## What strain along [0001] under uniaxial stress gives ScAlO3 (R3c) the density we want?

At which strain along [0001] under uniaxial stress does the density of ScAlO3 (R3c) reach 4.024 g/cm³, give or take 0.004 g/cm³? Calculations with rigid-ion Morse in LAMMPS can answer that. The possible settings are -3.6, -2.4, -1.2 and 0 %. Runs at other values are not an option.

We start at 0 % and get 3.967 g/cm³. Physics gives a clear hint here, since stretching a crystal usually lowers its density. As the value so far is too low, the next step is -2.4 %, which yields 4.022 g/cm³. That is close enough, and the search ends.